### Finding the biaxial strain in the (001) plane that gives Nb2AsP (Cc) a chosen strain normal to the plane

The question is which biaxial strain in the (001) plane brings the strain normal to the plane of Nb2AsP (Cc) to -0.82 %, within 0.20 %. Calculations with r2SCAN in VASP answer it. The available settings are -1.6, -0.8, +0.8 and +1.6 %. No others can be run.

First setting: +1.6 %. Result: -1.53 %.

The value so far is too low. It is known that a crystal that is stretched in a plane usually gets thinner across it. This points to +0.8 %. The run there gave -0.86 %.

This run, at +0.8 %, hits the target with -0.86 %.